The aim here is to find the biaxial strain in the (100) plane at which HfPtSe4 (P2/m) has a density of 8.286 g/cm³, within 0.010 g/cm³, using MACE-MPA-0+D3(BJ) calculations in MACE 0.3.16. Runs are possible at -1.6, -0.8, 0, +0.8 and +1.6 % and at no other setting.

The search begins with a run at 0 %. The result is 8.398 g/cm³.

At this point the result is too high. It is known that stretching a crystal usually lowers its density, so the search moves to +1.6 %, obtaining 8.285 g/cm³.

That is within the tolerance of the target value, and no further runs are needed.